# Adjusting biaxial strain in the (111) plane to reach a specified minimum direct gap in BeO (zinc blende)

The aim is to find the biaxial strain in the (111) plane at which BeO (zinc blende) has a minimum direct gap of 8.303 eV, within 0.030 eV. Each run is an r2SCAN calculation in VASP. The choice of setting is restricted to -1.6, -0.8, 0, +0.8 and +1.6 %.

At 0 %, the result is 8.486 eV. The value is too high, and a single point gives no direction. A second run at −0.8 % gives 8.613 eV.

A straight line through the last two runs reaches the target at about +1.15 %. The nearest available setting is +0.8 %, which gives 8.292 eV. This is within the tolerance, and the search ends after three runs.

All runs from the text above, in order of execution, are collected in the table below.

```
strain (%)  minimum direct gap (eV)
0                             8.486
−0.8                          8.613
0.8                           8.292
```